The objective was an elastic constant C13 of 122.13 GPa, within 4.00 GPa, from one of 8 crystals that contain gallium. Candidates were calculated one after another in MACE with MACE-MPA-0+D3(BJ).

The formation energy of each candidate was already known from earlier calculations and is listed below.

| candidate | formation energy (eV/atom) |
|---|---|
| Ga2In2Te3S (R3m) | -0.341 |
| LuAl2GaO6 (R3) | -3.082 |
| Lu2ScGaO6 (P-6m2) | -3.420 |
| AlGaSeS (P3m1) | -0.716 |
| GaTlSeS (P3m1) | -0.365 |
| ScGaO3 (R3c) | -2.891 |
| AlGa2AsP2 (P3m1) | -0.427 |
| GaIn3S4 (P3m1) | -0.625 |

For crystals that contain gallium, earlier results indicated that the elastic constant C13 was mostly lower where the formation energy was higher. The search made use of this.

The initial candidate, Ga2In2Te3S, yielded an elastic constant C13 of 11.39 GPa. To bring the value up, a lower formation energy was needed. Lu2ScGaO6, at -3.420 eV/atom, was calculated and returned 120.26 GPa. This crystal fulfilled the target, 122.13 GPa, and the search ended after two runs.